# Finding the share of Sb replaced by P that gives YSb (rock salt) a target transverse speed of sound

Using PBEsol in VASP, we looked for the share of Sb replaced by P at which the transverse speed of sound of YSb (rock salt) equals 2.92 km/s to within 0.06 km/s. Runs are only possible at the following settings: 0, 25, 50, 75 and 100 %.

A first run at 25 % comes out at 2.69 km/s. This is too low, and a single run does not tell us which way to go, so a second run is made at 75 %. It gives 3.29 km/s. Drawing a straight line through the last two results puts the target near 44 %, so we run at 50 %, the closest setting available, and get 2.94 km/s. This lies within the tolerance of the target, so the search ends here, after three runs.